## Density among crystals of two elements

In this part we want to find which of 15 crystals of two elements has a density of 14.07 g/cm³, within 0.60 g/cm³. The density is calculated for one candidate at a time with PBE in VASP 6.6.1. The known mean atomic mass values of the candidates are these:

| candidate | structure | mean atomic mass (u) |
|---|---|---|
| Fe3Co2 | P3m1 | 57.1 |
| Mg3B | I4/mmm | 20.9 |
| Si2Cl | R-3m | 30.5 |
| Rb2Ag3 | P-62m | 98.9 |
| Ta2W | C2/m | 181.9 |
| ZnTl | WC type | 134.9 |
| NaAg | WC type | 65.4 |
| ZnSe3 | Pmmn | 75.6 |
| NaZr | zinc blende | 57.1 |
| Si4Se3 | I4mm | 49.9 |
| W4Si | Im-3m | 152.7 |
| Na5H | P6/mmm | 19.3 |
| TaTl | zinc blende | 192.7 |
| Ta5W3 | P-1 | 182.0 |
| NbAs | zinc blende | 83.9 |

For crystals of two elements, a higher mean atomic mass usually goes along with a higher density, based on earlier results. This helped us choose the next candidate.

For Ta5W3, our first candidate, we get a density of 17.14 g/cm³. This is too high, so next we tried a crystal with a lower mean atomic mass: W4Si, whose mean atomic mass is 152.7 u. It gives 13.98 g/cm³. This matches 14.07 g/cm³ within the tolerance, so the search is over.